Finding the biaxial strain in the (001) plane that gives PtRu3 (Imm2) the wanted volume per atom

We look for the biaxial strain in the (001) plane that gives PtRu3 (Imm2) a volume per atom of 14.520 Å³, within 0.020 Å³. Each run is a PBE calculation in SIESTA. Pick the setting from this list: 0, +0.75, +1.5 and +2.25 %. Other values cannot be run.

First we calculate at 0 %. This gives 14.251 Å³. With +0.75 % we get 14.388 Å³. We chose this setting because the last value was too low and stretching a crystal usually gives it more volume. A straight line through the last two points crosses the target near +1.47 %. The closest setting we can run is +1.5 %. It gives 14.527 Å³. That meets the target of 14.520 Å³. No more runs are needed.

The next table shows every run described above, in order.

| strain (%) | volume per atom (Å³) |
|---|---|
| 0 | 14.251 |
| 0.75 | 14.388 |
| 1.5 | 14.527 |